For WTe2 (P6_3/mmc), we look for the share of Te replaced by Se that gives a lattice parameter a of 3.3802 Å within 0.0100 Å. The lattice parameter a is calculated with LDA, using SIESTA 5.4.2. For this question, the set of allowed settings is fixed: 0, 25, 50, 75 and 100 %.

At 25 %, the first run gives 3.4360 Å.

Too high. A single run does not say which way to change the setting, so the next run is at 75 %. It gives 3.3232 Å.

A straight line through the last two runs reaches the target at about 50 %. The nearest available setting is 50 %, and it gives 3.3799 Å.

This result is within the tolerance, and the search ends after three runs.